We look for an effective hole mass of 0.429 mₑ, within 0.010 mₑ, among 11 crystals of space group P3m1. Each candidate is calculated in turn with r2SCAN in the unnamed plane-wave code. Structural relaxation was done first, with PBE, and the calculations here were run on the resulting structures.

From previous calculations, the band gaps of the candidates are:

| candidate | band gap (eV) |
|---|---|
| MgCd5O6 | 0.4 |
| Zn3CdSe2S2 | 1.2 |
| Mg3TeS2 | 1.9 |
| GeSn2Te2Se | 0.5 |
| MgZnCd4O6 | 0.5 |
| ScGa5N6 | 2.3 |
| YGa5N6 | 1.9 |
| MgZn2Cd3O6 | 0.6 |
| Zn3TeS2 | 0.7 |
| HfSiC2 | 1.4 |
| MgZnCd2O4 | 0.8 |

The choice is guided by a trend seen earlier for crystals of space group P3m1. Those with a larger band gap mostly show a larger effective hole mass.

For GeSn2Te2Se, the first candidate, the result is 0.109 mₑ.

The value falls short, so the next choice is Zn3CdSe2S2, with a larger band gap of 1.2 eV. It comes out at 0.424 mₑ.

Since this lies within the tolerance, the search ends with this crystal.